Candidates are 10 crystals that contain sulfur. Want band gap at 0.5 eV, within 0.1 eV. PBE+D3(BJ) in VASP 6.6.1, one at a time. Geometry came from an earlier relaxation with PBEsol, not with the method used here.

Candidates and their mean atomic mass, known in advance:

| candidate | mean atomic mass (u) |
|---|---|
| Zn3SeS2 (P3m1) | 56.54 |
| In2S3 (R-3c) | 65.16 |
| GeSeS (P1) | 61.22 |
| Cd2TeS (P-4m2) | 96.12 |
| ZnHgS2O8 (Pm) | 38.17 |
| CuS (P6_3/mmc) | 47.80 |
| Mg2Zn3S5 (R3m) | 40.51 |
| CsCSN (Pnma) | 47.75 |
| Na3LiS4 (P-6m2) | 25.52 |
| InAgS2 (P-4m2) | 71.70 |

Among crystals that contain sulfur, earlier results link a higher mean atomic mass to a smaller band gap in most cases. The choice follows this.

Began with InAgS2, which gives 0.2 eV.

Too low a result points to a lower mean atomic mass, and In2S3, at 65.16 u, is calculated next, yielding 0.6 eV.

This is the one. We stop here.